Our aim is to tune the biaxial strain in its plane until the minimum optical phonon frequency of TaS2 (single layer) equals 215.39 cm⁻¹ within 1.00 cm⁻¹, with every step computed using PBEsol in GPAW. A run is possible at each of 0, +0.75, +1.5 and +3 %, and these are the only settings we can use.

The search opens with a run at 0 %, and the result is 223.98 cm⁻¹.

The first run already used a setting at one end of the available range, and its value came out too high. Only settings on one side of it are therefore left to try, so the search moves on to +1.5 %, which gives 215.70 cm⁻¹.

This lies within the tolerance of the target, so the search ends here.